## Co2Ni2Si3Ge (Pm): adjusting biaxial strain in the (001) plane to reach a chosen volume per atom

At which biaxial strain in the (001) plane does the volume per atom of Co2Ni2Si3Ge (Pm) come to 12.535 Å³, within 0.040 Å³? We answer this with PBE runs in VASP. The only settings we can calculate are -3, -1.5, 0, +1.5 and +3 %.

Starting point 0 %. Result: 12.340 Å³.
We know that stretching a crystal usually gives it more volume. With the value too low, the next setting is +3 %, and it returns 12.737 Å³.
A straight line through the last two runs reaches the target at about +1.5 %. The nearest available setting is +1.5 %, and it gives 12.538 Å³.
We stop at +1.5 %, where the value of 12.538 Å³ meets the target. The search uses three runs.